Using PBE in VASP 6.6.1, we searched for the biaxial strain in the (0001) plane at which the volume per atom of Nb7Co6 (R-3m) came to 15.11 Å³, within 0.04 Å³. The only settings at which runs could be carried out were 0, +1.5, +3 and +4.5 %.

At +1.5 %, the first calculation gave 14.56 Å³. At this point the value was too low. From physics, stretching a crystal usually gives it more volume. Following this, +4.5 % was run next and gave 15.09 Å³. As this was close enough to 15.11 Å³, the search was finished.